Finding the share of Cu replaced by Ag at which GaCu6Sn (P-6m2) reaches a target lattice parameter a

The aim of this numerical experiment is to find the share of Cu replaced by Ag at which the lattice parameter a of GaCu6Sn (P-6m2) reaches 5.694 Å, within 0.030 Å, using PBEsol calculations in the unnamed plane-wave code. The setup permits computations at 0, 66.7, 83.3 and 100 %, and no further settings are included in the series.

The search opens with a run at 100 %, which gives 5.841 Å. The extreme setting used in the first run produced a value that was too high, which leaves only one side of the range open. The run with 83.3 % follows and gives 5.791 Å. The linear estimate from the last two runs places the target at roughly 51 %, so the next run is made at 66.7 %, the nearest setting available. It gives 5.700 Å. With this value inside the tolerance, the search is complete after three runs.

All calculations made in the course of this search appear in the table below, in the order in which they were run.

```
share replaced (%)	a (Å)
100	5.841
83.3	5.791
66.7	5.700
```